Finding the biaxial strain in the (0001) plane that gives WMoTe2Se2 (P-6m2) the wanted minimum direct gap

In this exercise, the biaxial strain in the (0001) plane is varied until the minimum direct gap of WMoTe2Se2 (P-6m2) lies within 0.010 eV of 0.468 eV. The minimum direct gap is calculated with LDA in PySCF. Structures were not relaxed with the method used here but earlier, with r2SCAN+D3(BJ). Runs can only be set up at the following settings: -0.75, 0, +0.75 and +1.5 %.

The search begins at +1.5 %, which gives 0.231 eV. Since the starting setting was an extreme one and its result came out too low, the search can only move in one direction. Trying +0.75 % gives 0.303 eV.

Drawing a straight line through the last two results gives an estimate of about −0.97 %. We run at −0.75 %, the nearest available setting, and get 0.466 eV. The target of 0.468 eV is now met within the tolerance, and the search is complete.